# Finding the pressure at which Sn2AsF (Pmn2_1) attains a chosen lattice parameter c

The aim here is to find at which pressure the lattice parameter c of Sn2AsF (Pmn2_1) comes to 5.02 Å, within 0.02 Å. I answer this with rev-vdW-DF2 calculations in Quantum ESPRESSO 7.5. Calculations can be carried out only at the following settings: 0, 0.5, 1 and 1.5 GPa.

The initial calculation at 0 GPa resulted in 5.19 Å. It is known that pressure usually shortens the lattice parameters. As my value so far was too high, I moved to 0.5 GPa, where the calculation gave 5.12 Å. A linear estimate from the last two runs places the target near 1.21 GPa. I therefore ran at 1 GPa, the closest setting available, and obtained 5.05 Å. I continued in the same direction to 1.5 GPa, as the last step had not gone far enough. This yielded 4.97 Å. No available setting reached the target. The neighbouring settings 1 GPa and 1.5 GPa gave results on either side of 5.02 Å, but neither fell within the tolerance. The closer of the two was 1 GPa, with 5.05 Å, and a linear interpolation between them places the target at about 1.19 GPa.